The aim is to find the pressure at which the mean nearest-neighbour distance of Zr5CuPb3 (P6_3/mcm) reaches 2.860 Å, within 0.001 Å. This is determined by calculations with PBE in VASP. Calculations are available only at the following settings: 0, 0.5, 1 and 2 GPa.

The search starts at 0 GPa, with a result of 2.868 Å. It is known that pressure usually brings the atoms closer together. As the value was too high, the search moved to 1 GPa, and the result was 2.860 Å. The run at 1 GPa gives 2.860 Å, which meets the target of 2.860 Å. The search took two runs.